The pressure at which Ba2CuAuAs2 (P-6m2) reaches the wanted change in volume per atom

I looked for the pressure at which Ba2CuAuAs2 (P-6m2) has a change in volume per atom of -5.8 %, within 0.4 %. The runs used PBEsol in GPAW 26.7.0. The calculations can only be done at 2, 4, 6 and 8 GPa, so those are the values to pick from.

First I tried 2 GPa. The result was -3.2 %. The first run used a setting at one end of the range, and its value was too high. So only settings on one side are left. Next I tried 4 GPa. It gives -5.9 %. This lies within the tolerance of the target. The search took two runs. Interpolating between runs, exactly -5.8 % would be reached at about 3.93 GPa.